Worked exercise: screening crystals of the NiAs type for a given minimum direct gap

We searched among 8 crystals of the NiAs type for one with a minimum direct gap of 2.88 eV, within 0.10 eV, calculating the minimum direct gap of one candidate at a time with HSE06 in VASP 6.6.1. The structures used here had first been relaxed with a different method, r2SCAN. The known mean atomic mass of each candidate is given below.

```
candidate  mean atomic mass (u)
BeSe                         44
ZnS                          49
AlN                          20
MgO                          20
MgS                          28
GaN                          42
MgSe                         52
PbTe                        167
```

Among crystals of the NiAs type, earlier results showed that the minimum direct gap was mostly smaller where the mean atomic mass was higher. The search followed this trend. The search started with PbTe. Its minimum direct gap was 0.52 eV. The value lay below the target, so the search moved to a lower mean atomic mass. For ZnS, with 49 u, the calculation gave 2.93 eV. The value was close enough to 2.88 eV, and the search stopped with this crystal.